We want the biaxial strain in the (001) plane that brings the density of PbS (rock salt) to 7.24 g/cm³. A deviation of up to 0.01 g/cm³ is accepted. The runs use PBE, in VASP 6.6.1. Bear in mind that the runs are limited to 0, +0.75, +1.5 and +2.25 %.

The first run is at 0 %. It gives 7.33 g/cm³. The result so far is too high. Physics gives a guide here: stretching a crystal usually lowers its density. Following it, we choose +1.5 % and obtain 7.14 g/cm³. Fit a straight line to the last two points. It meets the target at about +0.71 %. So the next run is at +0.75 %, the nearest setting, and gives 7.24 g/cm³. That lies within the tolerance. The search is complete after three runs.